Which of 9 crystals with the zinc-blende structure that contain germanium has a mean nearest-neighbour distance of 2.41 Å, within 0.01 Å? The mean nearest-neighbour distance is calculated with PET-MAD-S 1.6 in UPET for one candidate at a time.

The following table gives the known mean atomic mass of every candidate.

| candidate | mean atomic mass (u) |
|---|---|
| TaGe | 127 |
| PtGe | 134 |
| GeS | 52 |
| GePb | 140 |
| GeSn | 96 |
| GeC | 42 |
| TiGe | 60 |
| SiGe | 50 |
| GeTe | 100 |

The choice of candidates rests on earlier results for crystals with the zinc-blende structure that contain germanium: in these, a higher mean atomic mass usually comes with a larger mean nearest-neighbour distance. First, GeC is calculated. Its mean nearest-neighbour distance comes out as 1.98 Å. The result is too low. The next candidate therefore has a higher mean atomic mass: GeTe, at 100 u, which gives 2.91 Å. The last two results, joined by a straight line, point to a mean atomic mass of about 69 u. The next candidate is TiGe, whose mean atomic mass of 60 u comes closest, and it gives 2.52 Å. A straight line through the last two results suggests a mean atomic mass near 49 u. SiGe, at 50 u, is the nearest remaining candidate and yields 2.40 Å. This crystal is therefore the one sought, and the search ends.